The aim is to find the biaxial strain in the (11-20) plane at which the volume per atom of La3ScO6 (R-3) reaches 16.12 Å³, within 0.01 Å³. This is determined by calculations with PET-OMAD-S in UPET 0.3.1. Calculations are available only at -1.5, -1, -0.5 and 0 %.

At 0 %, the first calculation yielded 16.19 Å³. Because stretching a crystal usually gives it more volume, a result that is too high indicates on which side the next setting lies. -1 % was therefore run, giving 16.04 Å³. A straight line through the last two runs reaches the target at about -0.47 %. The nearest available setting, -0.5 %, gave 16.12 Å³. With this result inside the tolerance, the search was concluded after three runs.